This page tracks a search through 11 crystals of space group P4/nmm that contain arsenic for a formation energy of -0.589 eV/atom within 0.020 eV/atom, with each candidate calculated separately in Quantum ESPRESSO at the PBEsol level.

From previous calculations we already know the volume per atom of each candidate. These values are listed here.

```
candidate  volume per atom (Å³)
LaNi2As2                  16.64
LaCuAs2                   20.17
YCuAs2                    18.11
TaSiAs                    15.84
CaZnAsF                   16.89
SrNi2As2                  16.81
SrPt2As2                  19.59
NaFeAs                    17.15
LiCoAs                    13.79
Cu2As                     13.72
MoSiAs                    15.10
```

Among crystals of space group P4/nmm that contain arsenic, a larger volume per atom has mostly gone together with a lower formation energy in earlier results. We use this to choose the next candidate.

1. The first candidate is YCuAs2, and its formation energy comes out as -0.871 eV/atom.
2. Below target. The next choice is CaZnAsF, with a smaller volume per atom of 16.89 Å³. Its result is -1.866 eV/atom.
3. Contrary to the rule of thumb, CaZnAsF takes us further from the target, which shows that the volume per atom alone does not decide the outcome. We carry on from here. Because the result is too low, we choose Cu2As next, whose volume per atom of 13.72 Å³ is smaller. Its value is 0.012 eV/atom.
4. The linear estimate from the last two results is a volume per atom of about 14.73 Å³, so we take MoSiAs, whose volume per atom of 15.10 Å³ is nearest among those left. It gives -0.332 eV/atom.
5. From a straight line through the previous two points, the target should correspond to a volume per atom near 16.13 Å³. TaSiAs, with 15.84 Å³, is the closest candidate left and comes out at -0.584 eV/atom.

This crystal meets the tolerance, and the search closes after five runs.